Finding a crystal with a chosen maximum atomic spin moment among films that contain iron

Using the unnamed code with PBEsol, I determine which of 8 films that contain iron has a maximum atomic spin moment of 3.002 μB, to within 0.040 μB, by calculating one candidate after another. Earlier calculations give the following density of states near the Fermi level for the candidates.

| candidate | crystal structure | film | DOS within 0.2 eV of the Fermi level (states/eV per atom) |
|---|---|---|---|
| Fe2B(101) | I4/mcm | 4.8 Å | 0.8 |
| LaYFe2Si2(100) | – | 8 Å, Y at the surface | 0.8 |
| MnFe2Co3Ni(100) | – | 10 Å, Mn at the surface | 1.2 |
| Al3Fe4(001) | – | 10 Å, Al at the surface | 0.7 |
| FeNiB(010) | Ima2 | 5.0 Å | 0.9 |
| Fe2Co3Ge(10-10) | P-3m1 | 10.3 Å | 0.7 |
| FeCo4Ni4(001) | I4/mmm | 5.2 Å | 1.5 |
| Fe3NiPdPt(010) | Amm2 | 7.4 Å | 0.9 |

In earlier results for films that contain iron, the ones with a higher density of states near the Fermi level have mostly shown a larger maximum atomic spin moment. This guides which candidate I try next.

The first candidate is LaYFe2Si2(100), which gives 1.418 μB. Too low. The next candidate has a higher density of states near the Fermi level: FeCo4Ni4(001) (1.5 states/eV per atom). The result is 3.012 μB. This crystal is the one I was looking for, so the search ends here.